The aim is to find the pressure that brings the Grüneisen parameter of ZrH2 (I4/mmm) to 1.216 with a tolerance of 0.006. Calculations are carried out at the PBEsol level in Quantum ESPRESSO 7.5. The settings considered here are limited to 0, 5, 10 and 15 GPa.

The first calculation, at 5 GPa, gives 1.170.

This falls short of the target, and a single run does not indicate the direction of change, so a second run is performed at 0 GPa, giving 1.216. This value meets the target within the tolerance, and no further calculations are required.